Calculations with PBEsol in GPAW 26.7.0 are used to identify, among 15 crystals of space group P3m1 that contain platinum, a crystal with a density of states near the Fermi level of 0.37 states/eV per atom, within 0.04 states/eV per atom. Candidates are taken one at a time. For each candidate, the volume per atom has been determined in earlier calculations:

```
candidate    volume per atom (Å³)
CoCuPt                      12.65
Co3Cu4Pt                    11.75
Co5CuPt2                    12.07
Co2Pt2SiGe                  13.42
NiCuPt                      12.58
Al6CoPt3                    15.31
Al4Ni3Cu2Pt                 13.68
AlCuPt                      13.90
InHgPt                      21.60
CuPtIr                      13.66
PtTeSe                      21.71
Al5NiCuPt2                  16.23
Pt7Rh3                      14.73
Cu2PtRh                     13.17
Al3CuPt                     15.42
```

The choice was guided by a trend found in earlier results for crystals of space group P3m1 that contain platinum: where the volume per atom is larger, the density of states near the Fermi level is mostly lower. AlCuPt is calculated first and gives 0.44 states/eV per atom. Since the result is too high, Pt7Rh3 is chosen next for its larger volume per atom of 14.73 Å³. Its calculated value is 1.86 states/eV per atom. Pt7Rh3 does not follow the rule of thumb, as its result lies further from the target. Factors other than the volume per atom thus contribute. The search proceeds. To lower the result, a candidate with a larger volume per atom is selected: PtTeSe (21.71 Å³), giving 0.34 states/eV per atom. The target is met by PtTeSe, at 0.34 states/eV per atom, after three runs.